For WGe2 (I4/mmm), the lattice parameter c depends on the pressure. Runs with PBEsol in VASP 6.6.1 are used to find where it equals 8.152 Å, within 0.003 Å. The settings open to calculation are 0, 1.5, 3 and 4.5 GPa.

A first calculation at 0 GPa gives 8.195 Å. The current value is too high. Since pressure usually shortens the lattice parameters, the setting should move accordingly. The next run uses 3 GPa. Its value is 8.154 Å. With this result the target is met within the tolerance. In total the search took two runs.